We want to know the biaxial strain in the (0001) plane for which the maximum zone-centre phonon frequency without LO shift of Ca2AuBrO2 (R-3m) comes to 610 cm⁻¹ within 1 cm⁻¹. Calculations with PBEsol, carried out in the unnamed code, will tell us. For this task, the runs have been set up at -4.5, -3, -1.5 and 0 % and at no other settings.

Our first run is at 0 %, and it comes out at 600 cm⁻¹.

Run one took an extreme setting and fell short. Settings on one side are all that is left. Trying -3 % gives 606 cm⁻¹.

A linear estimate from the last two runs puts the target at roughly -5.0 %. The nearest setting available is -4.5 %, which gives 610 cm⁻¹.

The result is within the accepted tolerance, so we can stop.